Which of 9 selenium vacancies has a defect formation energy of 3.530 eV, within 0.100 eV? The defect formation energy is calculated with r2SCAN+D3(BJ) in the unnamed plane-wave code for one candidate at a time. Earlier calculations give the following values of maximum shift of a host atom for the candidates.

```
candidate	crystal structure	defect	max. shift of a host atom (Å)
Hf5Se9S	P3m1	Se vacancy (site 3 of 9), cell of 44 atoms	0.347
TaSn2Se4S2	P3m1	Se vacancy (site 3 of 4), cell of 35 atoms	0.617
Zr2Hf3Se7S3	P3m1	Se vacancy (site 2 of 7), cell of 44 atoms	0.327
ZrTaSn2Se8	P2/m	Se vacancy (next to 2 Sn and 1 Ta), cell of 35 atoms	0.504
Hf3TaSe6S2	P2/m	Se vacancy (next to 1 Hf and 2 Ta), cell of 35 atoms	0.493
Hf2SeS3	P3m1	Se vacancy, cell of 23 atoms	0.032
TaSe2	P6_3/mmc	Se vacancy, cell of 23 atoms	0.530
Hf5Te3Se7	P3m1	Se vacancy (site 7 of 7), cell of 59 atoms	0.048
NbW3Se8	Pmm2	Se vacancy (site 1 of 4), cell of 23 atoms	0.257
```

Earlier results for selenium vacancies show that those with a larger maximum shift of a host atom mostly have a lower defect formation energy. This guides the choice of candidates.

The Se vacancy in TaSn2Se4S2 is calculated first: 1.604 eV.

The value is too low. The Se vacancy in Zr2Hf3Se7S3, with a smaller maximum shift of a host atom of 0.327 Å, comes next and gives 3.562 eV.

This is the crystal that was sought. The search ends.